**Finding the biaxial strain in the (0001) plane at which Sb2Te3 (R-3m) reaches a target strain normal to the plane**

Calculations with PET-MAD-S 1.6+D3(BJ) in UPET 0.3.1 are used to find the biaxial strain in the (0001) plane at which the strain normal to the plane of Sb2Te3 (R-3m) equals 2.332 % to within 0.300 %. Only the settings -3, -1.5, +1.5 and +3 % were available for the runs.

At +3 %, the first run yields −3.845 %. It is known that a crystal that is stretched in a plane usually gets thinner across it. With the present value too low, the next run therefore uses −1.5 %, which yields 1.194 %. According to a linear estimate from the last two runs, the target lies near −2.5 %. The closest available setting, −3 %, gives 2.510 %. The tolerance is satisfied at this point, which concludes the search.